Which thickness of a film with (001) faces gives the target density of states near the Fermi level for IrMo (Pmma)

I searched for the thickness of a film with (001) faces that gave IrMo (Pmma) a density of states near the Fermi level of 0.844 states/eV per atom within 0.020 states/eV per atom, calculating each setting with vdW-DF-cx in SIESTA. I used structures that had been relaxed beforehand with r2SCAN. The calculations could only be run at 4.8, 9.6, 14.4 and 19.2 Å.

Starting at 19.2 Å, I got 0.801 states/eV per atom. The result from the first run, made at an end setting, was too low. Because no setting existed past that end, the search could only continue in one direction, and 9.6 Å gave 0.955 states/eV per atom. The target was bracketed by the runs at 9.6 Å and 19.2 Å. A run at 14.4 Å, between those, gave 0.850 states/eV per atom. The result was within the tolerance, which ended the search after three runs.